Among 9 crystals that contain copper, which one has an elastic constant C33 of 488.17 GPa? The tolerance is 5.00 GPa. Candidates are calculated one after another with PET-MAD-S 1.6 in UPET 0.3.1. For each candidate, the formation energy is already available from earlier calculations. These values are collected in the following table.

| candidate | structure | formation energy (eV/atom) |
|---|---|---|
| In2CuBiSe2 | I-4m2 | -0.33 |
| Ga2CuSbS2 | I-4m2 | -0.45 |
| Cu2HgSnTe4 | I-4 | -0.19 |
| Cu3W4 | P6/mmm | 0.32 |
| ScAl8Cu4 | I4/mmm | -0.30 |
| Li4CuAsF3 | P6/mmm | -1.81 |
| GaCu2 | I4/mmm | -0.07 |
| AlCuAg2 | I-4m2 | -0.01 |
| Cu4TeSeS2 | P3m1 | -0.21 |

Earlier results indicate a rule for crystals that contain copper. Those with a higher formation energy mostly show a higher elastic constant C33. The search relies on this rule.

We start with Cu4TeSeS2. The calculation gives 121.51 GPa. The value is below the target. The next candidate needs a higher formation energy. Cu3W4 has 0.32 eV/atom and gives 489.90 GPa. This crystal fulfils the target of 488.17 GPa. The search is complete.